# Tuning the minimum direct gap of AlBAsN (R3m) by strain along [0001] under uniaxial stress

This section asks which strain along [0001] under uniaxial stress gives AlBAsN (R3m) a minimum direct gap of 0.543 eV, within 0.010 eV, and answers it with PBE+rVV10L calculations in VASP. Calculations can be done at -3, -2, -1 and 0 % and at no other setting.

The first value, obtained at -1 %, is 0.632 eV. With the value too high and the direction unknown after one run, the next run is at 0 %. It yields 0.547 eV. This is within the tolerance, and the search ends.